## Finding a wanted formation energy among crystals of space group Pm that contain selenium

This section looks for a formation energy of -0.263 eV/atom among 9 crystals of space group Pm that contain selenium, with a tolerance of 0.030 eV/atom. Calculations use PBE+D3(BJ) in VASP and are done one by one. The table below lists the mean nearest-neighbour distance of each candidate from earlier calculations.

| candidate | mean nearest-neighbour distance (Å) |
|---|---|
| TiMo3Se4S4 | 2.4416 |
| Bi2Sb2Te3Se2S | 2.8704 |
| Bi4Sb4TeSe11 | 2.8723 |
| WMo3Te2Se4S2 | 2.4966 |
| YTaSe3S3 | 2.4794 |
| Bi3SbTe3Se3 | 2.9401 |
| W2SeS3 | 2.4258 |
| HfTaSe2S2 | 2.5255 |
| TiW2MoTe3Se4S | 2.5456 |

The choice is guided by earlier results for crystals of space group Pm that contain selenium. In these, the formation energy is mostly higher where the mean nearest-neighbour distance is larger.

HfTaSe2S2 is calculated first. The formation energy is -1.215 eV/atom. This is too low. A crystal with a larger mean nearest-neighbour distance is next: Bi3SbTe3Se3, with 2.9401 Å. It gives -0.261 eV/atom. This is the crystal sought. The search ends after two runs.